The Young's modulus of 13 crystals of space group C2/c that contain oxygen is calculated one candidate at a time, with MACE-MPA-0 in MACE, until one reaches 41 GPa within 5 GPa. Earlier calculations give the formation energy for each candidate, as follows.

```
candidate	formation energy (eV/atom)
Au2GeO2	-0.50
Zn3As2O8	-1.52
Y2C2N4O	-1.31
MgTiO3	-3.03
Na2Al3AgO6	-2.40
CuAg2O3	-0.39
Ga2GeO5	-1.90
Ga2Si2O7	-2.50
MgZnSi2O6	-2.69
NaSbO2	-1.65
TaNbH2O6	-2.33
LaBiO4	-2.16
Zr2HfO	-1.43
```

The choice is guided by earlier results for crystals of space group C2/c that contain oxygen: a higher formation energy usually comes with a lower Young's modulus. Starting with MgZnSi2O6 gives a Young's modulus of 149 GPa. Too high. Next is a crystal with a higher formation energy: Y2C2N4O, at -1.31 eV/atom. It gives 122 GPa. This is too high, so the next candidate has a higher formation energy: CuAg2O3, with -0.39 eV/atom. It gives 39 GPa. That is close enough to the target, and this crystal is the one looked for.